Problem: at which pressure does the band gap of LiZnF3 (Cmcm) reach 4.713 eV, within 0.020 eV? Calculations with revPBE in GPAW 26.7.0 answer this. The structures used here are those relaxed with PBE. Only the following settings are available for calculation: 0, 4, 8 and 16 GPa.

Starting at 0 GPa gives 4.497 eV. The first run lies at a limit of the range, and its result is too low. Only one direction is left. The run at 8 GPa gives 4.724 eV.

The result lies within the tolerance, and the search stops here, after two runs. Interpolation places exactly 4.713 eV at roughly 7.61 GPa.